At which share of In replaced by Ga does the mean nearest-neighbour distance of InN (zinc blende) reach 2.0019 Å, within 0.0100 Å? We answer this with PET-OMat-S calculations in UPET 0.3.1. Keep in mind that runs are possible only at 0, 25, 50, 75 and 100 %.

The starting run at 25 % comes out at 2.0672 Å.

Too high. With only one point we do not yet know which way to move, so we run at 75 % and get 2.0077 Å.

That is within the tolerance, and the search ends here.